## Setting the pressure to reach a chosen lattice parameter c in Ba2CuAuAs2 (P-6m2)

This section looks at the lattice parameter c of Ba2CuAuAs2 (P-6m2). We look for the pressure where it equals 8.68 Å, within 0.03 Å. All runs use r2SCAN in GPAW. Only the following settings are possible for the runs: 0, 2, 4, 6 and 8 GPa.

At 2 GPa, the first run gives 9.05 Å. The value so far is too high. We know that pressure usually shortens the lattice parameters. So the next run used 4 GPa. It gave 8.92 Å. A linear estimate from the last two runs gives about 7.7 GPa. The closest setting we have is 8 GPa. The run there gives 8.69 Å. This is within the tolerance, and the search is finished.